To find which of 9 crystals of space group Pa-3 reaches a band gap of 1.9 eV (within 0.1 eV), I ran r2SCAN in the unnamed code on one candidate after another.

Here is the volume per atom for each candidate, taken from earlier calculations:

```
candidate  volume per atom (Å³)
FeS2                       13.2
ZnS2                       17.5
PtSb2                      22.9
MgO2                        9.4
HfO2                       11.4
ZnO2                        9.6
CdO2                       12.5
ZnSe2                      20.9
SnO2                       11.1
```

In earlier results for crystals of space group Pa-3, the ones with a larger volume per atom mostly had a smaller band gap, which is what I used here.

For MgO2, my first candidate, the band gap is 4.7 eV. This is too high, so a crystal with a larger volume per atom is next: ZnS2, with 17.5 Å³. It gives 1.9 eV. This crystal is the one I was searching for.